Finding the biaxial strain in the (110) plane that gives Sn (I4/mmm) a wanted density

For Sn (I4/mmm), the density is to be brought to 7.467 g/cm³, within 0.010 g/cm³, by choosing the biaxial strain in the (110) plane. Calculations with LDA in SIESTA at different settings settle the question. Here the available settings are -2.4, -1.2, 0, +1.2 and +2.4 %, and results exist for no others.

The first run, at 0 %, gives 7.505 g/cm³.

As the value we have is too high, we use the fact that stretching a crystal usually lowers its density to decide where to go next. This points to +2.4 %, for which the calculation gives 7.397 g/cm³.

A linear estimate based on the last two runs gives about +0.8 %. The nearest possible setting, +1.2 %, yields 7.441 g/cm³.

The search therefore stops without success. The results for 0 % and +1.2 %, two neighbouring settings, enclose 7.467 g/cm³, but neither is within the tolerance. We report +1.2 % as the closest, with 7.441 g/cm³, and note that a straight line between the two results reaches the target at about +0.7 %.